Screening crystals of space group Cmmm that contain silicon for a chosen density

The task: among 11 crystals of space group Cmmm that contain silicon, find one with a density of 5.38 g/cm³, give or take 0.20 g/cm³. Each candidate is calculated separately with PBE, using VASP 6.6.1. To guide the choice, we use the mean atomic mass, which is known for all candidates:

| candidate | mean atomic mass (u) |
|---|---|
| HfSiO4 | 45.1 |
| Ta2SiO3 | 73.0 |
| TiMoSi4 | 42.7 |
| Si2B | 22.3 |
| RuSi3 | 46.3 |
| LiSi2N2 | 18.2 |
| W2Si3 | 90.4 |
| TiSiTe4 | 97.7 |
| Mg8Si4H | 23.7 |
| NbSiO4 | 30.8 |
| Si5P | 28.6 |

For crystals of space group Cmmm that contain silicon, earlier results show the mean atomic mass and the density mostly rising together, so a higher mean atomic mass suggests a higher density. That guides our choice. Starting with TiMoSi4, we get 5.10 g/cm³. Being below the target, the result points to a higher mean atomic mass. For RuSi3 (mean atomic mass 46.3 u), the calculation gave 5.37 g/cm³. The result is close enough, so the search can stop here with this crystal.